# Target minimum direct gap search in crystals of three elements

Which of 11 crystals of three elements has a minimum direct gap of 3.42 eV, within 0.10 eV? The minimum direct gap is calculated with TPSS in VASP 6.6.1, one candidate at a time. Geometries come from an earlier relaxation with PBE+D3(BJ).

Known values of mean atomic mass for the candidates are as follows.

| candidate | structure | mean atomic mass (u) |
|---|---|---|
| SnSeS | C2/m | 76.6 |
| Mg2SnBr6 | C2/m | 71.9 |
| AlB7N8 | Pmm2 | 13.4 |
| W3MoSe8 | Imm2 | 106.6 |
| NaHS | Pbcm | 18.7 |
| InSbS3 | R3m | 66.6 |
| WTeSe | P-6m2 | 130.1 |
| MoSeS | P6_3mc | 69.0 |
| Mo2SeS3 | Imm2 | 61.2 |
| CrWO6 | Pm | 41.5 |
| HgICl | P-4m2 | 121.0 |

The choice is guided by earlier results for crystals of three elements: where the mean atomic mass is higher, the minimum direct gap is mostly smaller.

Starting with Mg2SnBr6 gives 3.26 eV. Below target, so the search moves to a lower mean atomic mass: InSbS3 at 66.6 u gives 0.85 eV. This time the rule fails: InSbS3 moves away from the target, so more than mean atomic mass is at play. The search proceeds. Since the result falls short of the target, NaHS follows, with a lower mean atomic mass of 18.7 u, and yields 3.47 eV. This is the crystal that was looked for. It meets 3.42 eV, and the search needed three runs.